Sought: a crystal among 12 crystals that contain silicon whose formation energy is -2.6558 eV/atom, within 0.0600 eV/atom. The formation energy is obtained with LDA in GPAW, for one candidate at a time.

The following table lists the candidates together with their volume per atom, taken from earlier calculations.

| candidate | volume per atom (Å³) |
|---|---|
| Zr2HfWSi4 (Pm) | 15.9 |
| HfSiGeSnO8 (P-1) | 10.2 |
| CoPdSi4 (P4/mmm) | 13.8 |
| Ti2NbSiC2 (P-6m2) | 11.8 |
| Ta2VMoSi8 (P4/mmm) | 13.5 |
| SiGe7 (R3) | 20.0 |
| SiGe (I-4m2) | 16.4 |
| ZrSiS (P4/nmm) | 16.2 |
| Nb4WSi (P4/mcc) | 16.7 |
| Ni4SiGe3 (Pm) | 12.4 |
| Ir4Si3Ge (R3) | 13.3 |
| HfTaSi4 (F222) | 14.7 |

Earlier results for crystals that contain silicon show that those with a larger volume per atom mostly have a higher formation energy. This was used to guide the choice of candidates. The calculation for the first candidate, HfTaSi4, yields -0.5778 eV/atom. With the result too high, HfSiGeSnO8 is taken next, as its volume per atom of 10.2 Å³ is smaller. It gives -2.6287 eV/atom. The target of -2.6558 eV/atom is matched within the tolerance by this crystal, and the search was closed after two runs.